# How the biaxial strain in the (001) plane can be chosen to give ZrNbF6 (Fm-3m) a set density of states near the Fermi level

For ZrNbF6 (Fm-3m), we look for the biaxial strain in the (001) plane that brings the density of states near the Fermi level to 0.92 states/eV per atom, allowing a deviation of 0.01 states/eV per atom, and we do so by running PBEsol calculations in GPAW. The calculations, however, can be carried out only at -3, -1.5, 0, +1.5 and +3 %, so any answer has to come from among these settings.

We begin at 0 %, where the calculation yields 0.97 states/eV per atom.

The value is above the target, but from one run alone we cannot tell in which direction to go. A second run at −1.5 % gives 0.92 states/eV per atom. This meets the target of 0.92 states/eV per atom within the tolerance, which brings the search to an end.